At which pressure does BaS (rock salt) reach a volume per atom of 31.84 Å³, within 0.20 Å³? We answer that by running revTPSS calculations in VASP 6.6.1. Keep in mind that the choices are 0, 1.5, 3 and 6 GPa. We can't do a run at any other setting.

At 6 GPa, the result is 29.60 Å³.

The value so far is too low, and we know that pressure lowers the volume per atom. That points us to 1.5 GPa, which gives 31.94 Å³.

That's within the tolerance of the target, so we can stop here.

Interpolated between the runs, the setting for exactly 31.84 Å³ would be around 1.69 GPa.